The question is at which pressure the band gap of BaIBr (half-Heusler) comes to 5.13 eV, within 0.01 eV. It is settled by HSE06 calculations run in Quantum ESPRESSO. Before these runs, all structures were relaxed using PBEsol. Runs are possible only at 0, 2, 4 and 8 GPa.

First run at 0 GPa gives 5.23 eV. Result too high at the extreme setting used first. Only one side is left to try, starting with 2 GPa: 5.18 eV. Drawing a straight line through the last two results puts the target near 4.0 GPa. Next run at 4 GPa, the nearest available, gives 5.13 eV. Close enough to 5.13 eV, and the search stops here.